For ZrTi (CsCl type), the pressure that gives a mean nearest-neighbour distance of 2.89 Å within 0.01 Å is determined with EAM, using LAMMPS 22 Jul 2025. Runs are possible only at the following settings: 0, 5, 10 and 15 GPa.

At 0 GPa, a value of 2.97 Å is obtained in the first run. Because pressure usually brings the atoms closer together, and the value so far is too high, the search was moved to 5 GPa. A value of 2.93 Å was found. The last two runs, joined by a straight line, point to about 10.0 GPa. The nearest setting that can be used is 10 GPa, where 2.89 Å is found. The result is close enough to 2.89 Å, so the search is ended. In total, three runs were made.